## Search over the thickness of a hydrogen-capped film with (11-20) faces for a target band gap of Si2GeSn (P3m1)

The question was at which thickness of a hydrogen-capped film with (11-20) faces Si2GeSn (P3m1) would have a band gap of 2.848 eV, to within 0.080 eV. Calculations with PBE in CP2K were used to answer it. The only settings at which runs could be carried out were 4.1, 6.2, 8.2 and 10.3 Å.

The search began at 8.2 Å, with a result of 1.459 eV. The value was below the target. Since one run could not show the direction, a second run was made at 10.3 Å, which gave 1.121 eV. The last step had gone the wrong way, so the next run was made at 4.1 Å, on the other side. It gave 2.798 eV. This result was close enough to the target of 2.848 eV, and the search was stopped after three runs.